### Selection of a crystal by maximum instantaneous d-shell moment from crystals that contain aluminium

Among 12 crystals that contain aluminium, one with a maximum instantaneous d-shell moment of 1.56 μB, within 0.04 μB, was sought. Candidates were calculated one after another with PBEsol+DMFT in w2dynamics. Before these calculations, the structures were relaxed with r2SCAN. The DMFT results are for the paramagnetic state at 600 K. For reference, the candidates' maximum lasting d-shell moments from earlier calculations were as follows.

| candidate | max. lasting moment of a d shell (μB) |
|---|---|
| Al3Ni2Ag (P4/mmm) | 0.0 |
| TiAl (Pmma) | 0.3 |
| LiHfAlPd (F-43m) | 0.0 |
| Ti4AlSiN2 (P-6m2) | 0.1 |
| Al3Ni (Pmmm) | 0.1 |
| TiTaAlC (P6_3mc) | 0.1 |
| Al5Ru (I4/mcm) | 0.1 |
| Mn2Al (I4/mcm) | 0.7 |
| YAl2Ni (P4/mmm) | 0.1 |
| Ta3NbAl12 (Im-3m) | 0.2 |
| V6AlSn (Pm-3) | 0.4 |
| TiAl3Ni2 (P-3m1) | 0.2 |

The choice of candidates followed a trend seen in earlier results for crystals that contain aluminium: where the maximum lasting d-shell moment was larger, the maximum instantaneous d-shell moment was mostly larger as well.

1. For Ta3NbAl12, the first candidate, the result was 1.72 μB.
2. Above target, so the search moved to a smaller maximum lasting d-shell moment: Ti4AlSiN2 (0.1 μB) gave 1.56 μB.

This was the crystal sought, and the search for 1.56 μB ended after two runs.